### Crystals of space group R-3: picking a crystal by its Debye temperature

The task is to find, among 9 crystals of space group R-3, one with a Debye temperature of 593 K, to within 10 K. Each candidate needs its own MACE-MPA-0+D3(BJ) calculation in MACE 0.3.16. The following table shows, for each candidate, the mean nearest-neighbour distance that earlier calculations report.

```
candidate  mean nearest-neighbour distance (Å)
AlInO3                                  1.9373
ScInO3                                  2.0892
CaPbO3                                  2.1845
ScAlO3                                  1.9212
Li2NbBiO6                               1.9886
TaNbAg2O6                               2.0828
ScGa3O6                                 1.9522
Li2NbVO6                                1.9193
ScGaO3                                  1.9759
```

Past results for crystals of space group R-3 guide the search. In these crystals a larger mean nearest-neighbour distance mostly means a lower Debye temperature.

You start with ScGa3O6, which gives 576 K. The result lies below the target. You move to a smaller mean nearest-neighbour distance and pick AlInO3 (1.9373 Å), which yields 593 K. The value is close enough to 593 K, so this crystal is the answer.